For Cu3Ag2AuSn2 (Pm), the aim is a volume per atom of 15.625 Å³ within 0.009 Å³. The biaxial strain in the (001) plane is varied, and each setting is calculated with LDA in VASP. We were able to run the calculations at -1, -0.5, 0, +0.5 and +1 %, and at no other settings.

The first run, at 0 %, gives 15.642 Å³. With the value too high, the choice of the next setting follows from the fact that stretching a crystal usually gives it more volume. Accordingly, -0.5 % is tried next, and it yields 15.596 Å³. No available setting meets the tolerance. The neighbouring settings -0.5 % and 0 % give results on either side of the target of 15.625 Å³, but neither is close enough. The closer of the two is 0 %, at 15.642 Å³. A straight line between the two results reaches the target at about -0.18 %.